## The mean nearest-neighbour distance of Si (P6_3/mmc) as a function of the biaxial strain in the (0001) plane

To determine the biaxial strain in the (0001) plane at which Si (P6_3/mmc) attains a mean nearest-neighbour distance of 2.3678 Å, within 0.0009 Å, a series of LDA calculations was carried out in SIESTA 5.4.2. Only the settings 0, +1.5, +3 and +4.5 % can be examined, as the runs are restricted to these values.

The value obtained at 0 %, the starting point, is 2.3435 Å. Because stretching a crystal usually moves its atoms apart, a result that is too low points to the side of the range where +1.5 % lies, and the run at that setting gave 2.3660 Å. A further step in the same direction, to +4.5 %, yields 2.3746 Å. Between +1.5 % and +4.5 % the value passes through the target, so +3 % is chosen next. It gives 2.3706 Å. Between +1.5 % and +3 %, two adjacent settings among those available, the result passes through the target of 2.3678 Å without either one falling within the tolerance. Of these, +1.5 % is closer, at 2.3660 Å, and linear interpolation suggests the target would be met at about +2.1 %.